Here is how I found the share of Ru replaced by Co at which NiRu2 (P-3m1) has a lattice parameter a of 2.5995 Å, to within 0.0010 Å. All runs were done with PBEsol in VASP. Runs are possible only at 0, 5.56, 12.5 and 25 %, so that is the set of settings to choose from.

To begin with I tried 12.5 %, which gave 2.6045 Å.

It was too high, and without a second point I had no idea which way to go, so I ran 25 % as well, giving 2.5999 Å.

Since this lies within the tolerance, the search was complete after two runs.